### Screening films with (110) faces for a target ionisation energy

Among 11 films with (110) faces, one with an ionisation energy of 8.353 eV, within 0.200 eV, is sought. Each candidate gets its own LDA calculation in SIESTA 5.4.2. Geometries come from an earlier relaxation with PBEsol.

The candidates, with band gap as known from earlier calculations:

| candidate | crystal structure | film | band gap (eV) |
|---|---|---|---|
| HfTiSe4(110) | I4_1/amd | 9.3 Å | 0.71 |
| Mg3HF5(110) | – | 10 Å, H at the surface | 3.33 |
| SiO2(110) | rutile | 11.8 Å | 3.83 |
| AlN(110) | rock salt | 11.5 Å | 1.22 |
| RbAuO(110) | I4/mmm | 20.9 Å | 1.47 |
| BeTe(110) | zinc blende | 9.9 Å | 1.59 |
| MgV2O6(110) | C2/m | 6.5 Å | 2.49 |
| NaSi2N3(110) | Cmc2_1 | 9.5 Å | 3.27 |
| ScN(110) | rock salt | 9.5 Å | 0.30 |
| HfSiO4(110) | I4_1/amd | 4.6 Å | 3.89 |
| ZnGeP2(110) | I-42d | 3.8 Å | 1.28 |

Among films with (110) faces, a larger band gap has mostly gone with a higher ionisation energy in earlier results, so that guides which candidate to try. ZnGeP2(110) is calculated first and gives 5.747 eV. To raise the result, the next crystal has a larger band gap: NaSi2N3(110), at 3.27 eV. Its calculation gives 4.585 eV. Against the rule of thumb, NaSi2N3(110) moved the result away from the target. So the band gap is not the only factor. Searching on. Since the value is too low, SiO2(110) is tried next for its larger band gap of 3.83 eV. It gives 8.282 eV. This is the crystal sought, and the search ends.